Search over pressure for a chosen change in volume per atom in Si4SnC5 (R3m)

This section records a search for the pressure that brings the change in volume per atom of Si4SnC5 (R3m) to −5.07 %, with a tolerance of 0.20 %. All runs use GFN1-xTB in tblite. Calculations are available only at the following settings: 3, 6, 9 and 12 GPa.

The first run, at 3 GPa, gives −1.44 %. The search proceeds to 9 GPa and obtains −4.02 %. This follows from the first run, made at the edge of the range, having returned too high a value, which left only one side to explore. A straight line through the last two runs reaches the target at about 11.4 GPa. The nearest available setting is 12 GPa, which gives −5.19 %. That is close enough to −5.07 %, and no further runs are made. In total three runs were needed.